At which share of Ge replaced by Ti does the lattice parameter c of GeO2 (P3_221) reach 6.11 Å, within 0.03 Å? Runs with SevenNet-l3i5 in SevenNet answer this. Only the settings 0, 33.3, 66.7 and 100 % are available for calculation, and no values in between can be run.

First, 0 %: the run gives 5.75 Å. The opening run, at the extreme setting, gave a value below the target. That leaves settings on a single side, and 33.3 % came next, with a result of 5.90 Å. Drawing a straight line through the last two results puts the target near 80 %. The run at 66.7 %, the nearest setting, gives 6.12 Å. This is within the tolerance. The search is complete after three runs.